The aim of this search is to find the biaxial strain in the (001) plane at which the volume per atom of MnFe6Co (P4/mmm) reaches 11.22 Å³, within 0.01 Å³. The question is answered with PBE calculations in the unnamed plane-wave code. For this question, the available settings are -1.5, -1, -0.5 and 0 %. Runs at any setting in between cannot be made.

At 0 %, the first run gives a value of 11.37 Å³.

So far the value is too high. Since stretching a crystal usually gives it more volume, the next setting should lie on the side that corrects this, and −1 % was chosen. It gave 11.27 Å³.

The last two runs define a straight line that crosses the target at about −1.50 %. Of the available settings, −1.5 % is closest, and it yields 11.22 Å³.

The value now agrees with the target of 11.22 Å³ within the tolerance, and the search is complete after three runs.